The goal is a Fermi velocity of 2.94 ×10⁵ m/s, within 0.20 ×10⁵ m/s. We test 11 crystals of the NiAs type one by one, using MS2 in GPAW. All geometries had been optimized with PBEsol before this work.

The mean atomic mass is known for every candidate. It is listed below.

```
candidate,mean atomic mass (u)
TaGe,127
FeAs,65
CdTe,120
AlAg,67
MoN,55
CrTe,90
TiTe,88
CrSe,65
TiS,40
GeSn,96
MnBi,132
```

This trend holds for crystals of the NiAs type in earlier results: a higher mean atomic mass mostly means a higher Fermi velocity. It guides the next choice. First, FeAs: the Fermi velocity is 4.08 ×10⁵ m/s. This is too high, so a crystal with a lower mean atomic mass is next: MoN, with 55 u. It gives 3.45 ×10⁵ m/s. The last two results suggest, by a linear estimate, a mean atomic mass of about 47 u. TiS is closest among those left, at 40 u. It yields 2.81 ×10⁵ m/s. The result is close enough to 2.94 ×10⁵ m/s, so this is the crystal looked for.